Selecting from crystals that contain indium by maximum zone-centre phonon frequency without LO shift

The target is a maximum zone-centre phonon frequency without LO shift of 476 cm⁻¹, with a tolerance of 20 cm⁻¹, among 11 crystals that contain indium. Each candidate is calculated in turn with PET-MAD-S 1.6 in UPET 0.3.1.

Known values of mean atomic mass for all candidates are listed here.

| candidate | mean atomic mass (u) |
|---|---|
| Zn4GaInOs2 (R-3m) | 103.3 |
| Sc7InN8 (Cmmm) | 33.8 |
| AlInO3 (P6_3/mmc) | 38.0 |
| In2GeTe4 (R-3m) | 116.1 |
| GaIn2BiP2 (P3m1) | 95.0 |
| GaInAsP (R3m) | 72.6 |
| In2S3 (C2/m) | 65.2 |
| InCuF4 (C2/m) | 42.4 |
| InAu3Ge4 (P-3m1) | 124.5 |
| LiInAsCl (P-6m2) | 58.0 |
| Al3In3Sb4N2 (P3m1) | 78.4 |

The choice of candidates follows a pattern seen in earlier results for crystals that contain indium: a higher mean atomic mass mostly comes with a lower maximum zone-centre phonon frequency without LO shift.

1. Starting with GaIn2BiP2, the calculation gives 337 cm⁻¹.
2. That is too low, so a crystal with a lower mean atomic mass comes next: GaInAsP, with 72.6 u. It gives 319 cm⁻¹.
3. Contrary to the rule of thumb, GaInAsP took the value further from the target. Clearly mean atomic mass does not decide everything, and the search continues. With the result too low, InCuF4 follows, having a lower mean atomic mass of 42.4 u. It gives 485 cm⁻¹.

This crystal is the one that was looked for, found after three runs.